The aim is to find the pressure at which the volume per atom of BaMnSb2 (I4/mmm) reaches 28.612 Å³, within 0.200 Å³. This is determined by calculations with r2SCAN in VASP. Runs are restricted to the settings 0, 2, 4 and 8 GPa.

Starting at 8 GPa, the calculation gives 26.735 Å³. At this stage the result was too low. It is known that pressure lowers the volume per atom. Accordingly, the search moved to 2 GPa, where the calculated value was 29.608 Å³. Drawing a straight line through the two latest results gives about 4.1 GPa for the target. The run is made at 4 GPa, the nearest available setting, and yields 28.488 Å³. As this is within the tolerance of the target value, no further runs were made. The search required three runs.